# Finding the share of Ni replaced by Pd that gives FeNiB2 (Pmn2_1) the wanted density

The aim is to find the share of Ni replaced by Pd at which FeNiB2 (Pmn2_1) reaches a density of 7.5 g/cm³, to within 0.1 g/cm³. We use PBE calculations, run in the unnamed code. The workflow supports runs at 0, 25, 75 and 100 % and at no other settings.

At 0 %, the first run gives 7.1 g/cm³. A first run at the outermost setting gave a value that was too low. The only way to go from there is toward the other end, so we tried 25 % next and got 7.5 g/cm³. That falls within the tolerance, which finishes the search after two runs.